At what strain along [100] under uniaxial stress does the volume per atom of Ti3Nb2N5 (I4/mmm) reach 9.717 Å³, within 0.006 Å³? We answer this with LDA calculations in SIESTA 5.4.2. We can carry out calculations at 0, +1, +2 and +3 %, and at no other settings.

A first calculation at +2 % yields 9.803 Å³.

The value so far is too high. Since stretching a crystal usually gives it more volume, the next run uses 0 %, which gives 9.716 Å³.

That falls within the tolerance, which ends the search after two runs.